### Search for the isotropic strain that gives ZnS (wurtzite) the wanted shortest interatomic distance

At which isotropic strain does the shortest interatomic distance of ZnS (wurtzite) reach 2.278 Å, within 0.003 Å? This was determined with PBEsol calculations in the unnamed code. Runs are restricted to -3, -2.4, -1.8, -1.2, -0.6 and 0 %.

A value of 2.319 Å is obtained in the first run, at 0 %. It is known that stretching the lattice lengthens the bonds. With the current value too high, -1.8 % is chosen next and yields 2.278 Å. That is close enough to 2.278 Å, and the search concludes after two runs.